Finding the biaxial strain in the (0001) plane at which Mo2TeSe3 (P3m1) reaches a target volume per atom

The question here is at which biaxial strain in the (0001) plane the volume per atom of Mo2TeSe3 (P3m1) reaches 20.85 Å³, within 0.08 Å³. Calculations with PBE+D3(BJ) in GPAW 26.7.0 are used to answer it. Only the settings -2.4, -1.2, 0, +1.2 and +2.4 % were available for the runs.

First, -1.2 % is tried, giving 20.28 Å³. It is known that stretching a crystal usually gives it more volume. With the present value too low, the next run therefore uses +1.2 %, which yields 21.07 Å³. From a straight line through the last two points, about +0.5 % should reach the target. Running at the nearest setting, 0 %, gives 20.67 Å³. Between the neighbouring settings 0 % and +1.2 %, the results bracket the target of 20.85 Å³ without either falling inside the tolerance. The search therefore finds no suitable setting. Closest is 0 %, which gives 20.67 Å³, and a straight line between the two results meets the target at about +0.5 %.